# Crystal selection by minimum direct gap among crystals of space group I-4

Objective: identify which of 11 crystals of space group I-4 has a minimum direct gap of 5.493 eV, within 0.200 eV. The minimum direct gap is calculated for one candidate at a time with PBE in Quantum ESPRESSO 7.5. The following table gives the mean atomic mass of every candidate, which is available in advance.

| candidate | mean atomic mass (u) |
|---|---|
| Al4GaSb5 | 78.6 |
| La4ZnHgSe8 | 103.8 |
| LiGeBO4 | 22.1 |
| MgSO4 | 20.1 |
| Al2HgTe4 | 109.3 |
| Ag2GePbSe4 | 101.4 |
| Ti2VAlO8 | 25.1 |
| HfZn4SiO8 | 42.6 |
| ZnSO4 | 26.9 |
| Si5PbN8 | 32.8 |
| In2CdTe4 | 121.8 |

In earlier results for crystals of space group I-4, crystals with a higher mean atomic mass mostly had a smaller minimum direct gap, and this is used to direct the search. Starting with In2CdTe4, the calculation yields a minimum direct gap of 0.817 eV. Since the value falls short of the target, the search moves to a lower mean atomic mass. MgSO4, at 20.1 u, gives 5.566 eV. The value lies within the tolerance around the target of 5.493 eV, so this crystal is the one sought.